The search determines the biaxial strain in the (0001) plane at which the density of La2ScAlO6 (R-3) reaches 5.89 g/cm³ to within 0.01 g/cm³, using SevenNet-0 calculations in SevenNet 0.13.0. The computed data cover only the settings -1.6, -0.8, 0, +0.8 and +1.6 %.

At 0 % the result is 6.01 g/cm³. The value so far is too high. Since stretching a crystal usually lowers its density, the next run uses +0.8 %, which gives 5.95 g/cm³. A linear estimate places the target at about +1.60 %. The run at the nearest setting, +1.6 %, yields 5.89 g/cm³. The target of 5.89 g/cm³ is thus met within the tolerance.

The runs described above are listed below in the order performed.

| strain (%) | density (g/cm³) |
|---|---|
| 0 | 6.01 |
| 0.8 | 5.95 |
| 1.6 | 5.89 |